The 11 films with (11-20) faces are searched for an ionisation energy of 5.934 eV, within 0.080 eV, by calculating one candidate at a time with PBE in VASP 6.6.1. Before these calculations, each structure was relaxed with r2SCAN.

Values of band gap for the candidates, taken from earlier calculations:

| candidate | crystal structure | film | band gap (eV) |
|---|---|---|---|
| Al2PN(11-20) | P3m1 | 5.2 Å | 1.44 |
| CdHClO(11-20) | P6_3mc | 9.1 Å | 2.93 |
| CaCd2P2(11-20) | P-3m1 | 4.3 Å | 1.17 |
| GeSnTeSe(11-20) | R3m | 6.3 Å | 0.62 |
| InP(11-20) | wurtzite | 8.3 Å | 1.50 |
| Si3Ge2Sn(11-20) | P3m1 | 4.0 Å, H-capped | 2.05 |
| AlGaIn3Sb5(11-20) | R3m | 6.8 Å | 0.23 |
| BaNa2S2(11-20) | P-3m1 | 13.6 Å | 2.48 |
| CdSe(11-20) | wurtzite | 4.3 Å | 2.17 |
| Zr2HfS6(11-20) | P-3m1 | 4.7 Å | 0.39 |
| ScAlO3(11-20) | R3c | 7.6 Å | 3.72 |

In earlier results for films with (11-20) faces, the ionisation energy is mostly higher where the band gap is larger. Candidates are chosen accordingly.

First candidate: CaCd2P2(11-20), giving 4.652 eV. The result is too low, so CdHClO(11-20) follows, with a larger band gap of 2.93 eV. It yields 6.966 eV. By a straight line through the last two results, the target lies at a band gap of about 2.15 eV. CdSe(11-20) (2.17 eV) is nearest and yields 5.904 eV. The value falls inside the tolerance, so the search stops with this crystal.